At which biaxial strain in the (001) plane does the minimum direct gap of LuYSi2O7 (C2) come to 4.932 eV, within 0.020 eV? We settle this by calculations with PBE in GPAW. Calculations are available only at the following settings: -1.6, -0.8, 0, +0.8 and +1.6 %.

Starting at 0 %, the result is 4.777 eV. The value is too low, and the direction to move is not yet known, so a second run follows at -0.8 %. It yields 4.854 eV. A linear estimate from the last two points puts the target near -1.61 %, so we run at -1.6 %, the closest setting, and obtain 4.924 eV. The result lies within the tolerance of the target value, so no further runs are needed.

The following table gathers the runs described in this section, arranged in the order in which they were performed.

| strain (%) | minimum direct gap (eV) |
|---|---|
| 0 | 4.777 |
| -0.8 | 4.854 |
| -1.6 | 4.924 |